Looking through crystals of space group C2/m for a given band gap

We want a crystal with a band gap of 2.82 eV, give or take 0.10 eV, from a set of 10 crystals of space group C2/m. Each candidate gets its own HSE03 calculation in VASP. All structures had been relaxed with r2SCAN before these calculations. The candidates and their known mean atomic mass are as follows.

```
candidate	mean atomic mass (u)
Ba2CuAg3O4	72.6
ZrHfW2S8	74.5
Ge3Te2Se	92.0
YScN2	40.5
Na3In2CoO6	37.8
CuH4Cl2O2	18.9
ZrWSn2Se4S4	79.7
Ba2Cu3AgO4	63.7
ZrTiSn2S8	52.7
Sc5InN6	35.3
```

Among crystals of space group C2/m, a higher mean atomic mass has mostly gone with a smaller band gap in earlier results. That guides the choice here.

1. For Ba2Cu3AgO4, the first candidate, the calculation gives 2.71 eV.
2. The value falls short, so we pick ZrTiSn2S8, with a lower mean atomic mass of 52.7 u. Its result is 0.81 eV.
3. The rule of thumb fails for ZrTiSn2S8, whose result moved away from the target. The mean atomic mass is clearly not the whole story. Since the result is too low, we turn to Sc5InN6, which has a lower mean atomic mass (35.3 u). It gives 1.38 eV.
4. The last result sits below the target. Next comes CuH4Cl2O2, with its lower mean atomic mass of 18.9 u, and it gives 2.73 eV.

This is the one. No further candidates are needed.